Searching among crystals of space group R-3m for a wanted longitudinal speed of sound

My aim was to find a crystal among 10 crystals of space group R-3m with a longitudinal speed of sound of 9.43 km/s, allowing a deviation of 0.30 km/s. Each candidate was calculated separately with PBEsol in VASP 6.6.1.

For each candidate, the volume per atom is known from earlier calculations, as shown in the following table.

```
candidate  volume per atom (Å³)
Ca2PBr                     26.2
Bi4S3                      27.4
TiAlC2                      9.8
Mg2TeSe                    22.9
LiSbS2                     19.7
Zr2NbB6                     9.7
Pb5Te4Se                   32.4
GaInCu2O4                  12.3
NaSbTe2                    30.9
Zr2TiB6                     9.6
```

Among crystals of space group R-3m, a larger volume per atom mostly goes with a lower longitudinal speed of sound, according to earlier results. This helped me decide which candidate to try.

I began the search with Mg2TeSe and obtained 4.81 km/s.

To bring the result up, I went to Zr2TiB6, which has a smaller volume per atom (9.6 Å³). Its result was 10.08 km/s.

Using the last two results for a linear estimate, I expected the target at a volume per atom of about 11.2 Å³. Among the remaining crystals, GaInCu2O4 with 12.3 Å³ was the nearest, and its result was 5.66 km/s.

A linear estimate from the last two results pointed to a volume per atom of about 10.0 Å³. I picked TiAlC2, with 9.8 Å³, as the closest remaining crystal and obtained 9.27 km/s.

I took this crystal as the answer, having made four runs.